# Adjusting the pressure to reach a set lattice parameter c in Al2BN3 (P6_3mc)

The aim was to find the pressure for which Al2BN3 (P6_3mc) has a lattice parameter c of 14.128 Å, to a tolerance of 0.009 Å. Calculations were carried out with r2SCAN in GPAW. Runs are available at 0, 4, 8 and 12 GPa and at no other settings.

The first run was performed at 0 GPa and gave 14.314 Å. It is known that pressure usually shortens the lattice parameters. With the current value too high, the search moved to 4 GPa, where the result was 14.249 Å. A linear estimate based on the last two runs places the target near 11.4 GPa. We therefore calculated at 12 GPa, the closest available setting, and obtained 14.131 Å. The result is within the tolerance, and no further runs were needed. In total the search took three runs.